### Finding the strain along [001] under uniaxial stress that gives TaW (Cmmm) a target Fermi velocity

At which strain along [001] under uniaxial stress does the Fermi velocity of TaW (Cmmm) reach 6.91 ×10⁵ m/s, within 0.02 ×10⁵ m/s? I answer this with PBEsol calculations in CP2K. I can give results for -2.25, -1.5, -0.75 and 0 % only, since these are the settings at which runs are possible.

The first run, at 0 %, gives 6.58 ×10⁵ m/s. The first run uses the setting at one end of the range and gives a value that is too low. Only settings on one side remain, so -1.5 % comes next. It gives 6.81 ×10⁵ m/s.

The last two runs, joined by a straight line, point to about -2.15 %. I take -2.25 % as the nearest setting and obtain 6.92 ×10⁵ m/s. This falls within the tolerance, so I ended the search.